Using HSE06@PBE in GPAW, we look for the strain along [1-100] under uniaxial stress that brings the minimum direct gap of ZrHfS4 (P-3m1) to 2.484 eV, within 0.020 eV. For the structures, we used geometries relaxed with PBE+D3(BJ). The set of possible runs is fixed: -4.5, -3, -1.5 and 0 %.

We start at 0 %, which gives 2.580 eV. The first setting tried sits at the edge of the range, and the result was too high. Only settings on one side are left to try. -3 % comes next and yields 2.454 eV. Since the results at -3 % and 0 % bracket the target, we try -1.5 %, which lies between them, and get 2.530 eV. The target of 2.484 eV sits between the values for the adjacent settings -3 % and -1.5 %, and neither lies within the tolerance. The search therefore stops with no setting found. The best of the two is -3 %, at 2.454 eV, and linear interpolation suggests the target would be reached at about -2.4 %.